This section searches 15 crystals of space group Imm2 that contain platinum for a bulk modulus of 222.7 GPa within 9.0 GPa. Each candidate is calculated in turn with MACE-MPA-0 in MACE. For each candidate, the formation energy is already known from earlier calculations:

\begin{tabular}{lr}
\hline
candidate & formation energy (eV/atom) \\
\hline
FeNiPt & -0.17 \\
Co3PtRuSi10 & -0.44 \\
CoPt & -0.07 \\
Al2CoPt & -0.76 \\
EuAlGa2Pt & -0.77 \\
HfPtSe2S2 & -0.80 \\
LaSmPt2Rh2 & -0.92 \\
PdPtW & -0.26 \\
EuZn2AlPt & -0.60 \\
Al2CoPt2 & -0.54 \\
MgHfFe2Pt2 & -0.52 \\
CoNiPtSi6 & -0.42 \\
NbNiPt & -0.51 \\
NiPtRuSi6 & -0.39 \\
NiPtMo & -0.25 \\
\hline
\end{tabular}

For crystals of space group Imm2 that contain platinum, earlier results link a higher formation energy to a mostly higher bulk modulus, and the search relies on this link. We begin with EuZn2AlPt, which gives 65.1 GPa. The result is too low. A higher formation energy points to CoPt, with -0.07 eV/atom, and the calculation gives 238.8 GPa. A straight line through the last two results puts the target at a formation energy of about -0.12 eV/atom. Of the remaining candidates, FeNiPt comes closest, with -0.17 eV/atom, and gives 214.7 GPa. This crystal is the one the search looks for, so it ends here.